The task is to identify which of 11 crystals that contain iron has an elastic constant C33 of 204.99 GPa, within 4.00 GPa. The elastic constant C33 is calculated for one candidate at a time with MEAM in LAMMPS 22 Jul 2025. The table below lists the volume per atom of each candidate, as known from earlier calculations.

| candidate | structure | volume per atom (Å³) |
|---|---|---|
| MnFeCo3Ni3 | P-4m2 | 11.3 |
| FeCo8 | I4/mmm | 11.2 |
| FeCo2Ni | P4/mmm | 11.2 |
| Fe2Co3Ni2 | I4mm | 11.3 |
| Al3Fe4 | I4/mmm | 12.5 |
| Mn3Fe13 | P4/mmm | 11.8 |
| MnFeCoNi5 | P4/mmm | 11.3 |
| Mn6FeNi7 | P4/mmm | 11.7 |
| Mn4FeCo3 | P4/mmm | 11.5 |
| CrFe2Co2Ni7 | P-4m2 | 11.2 |
| FeCo2Ni | P3m1 | 11.2 |

Among crystals that contain iron, a larger volume per atom has in earlier results mostly gone with a lower elastic constant C33. The choice of candidates is guided accordingly.

Starting with Al3Fe4, the calculation yields an elastic constant C33 of 172.15 GPa.

Since the result falls short of the target, the next candidate should have a smaller volume per atom. This is Mn6FeNi7 (11.7 Å³), which gives 202.24 GPa.

The crystal sought has thus been found after two runs.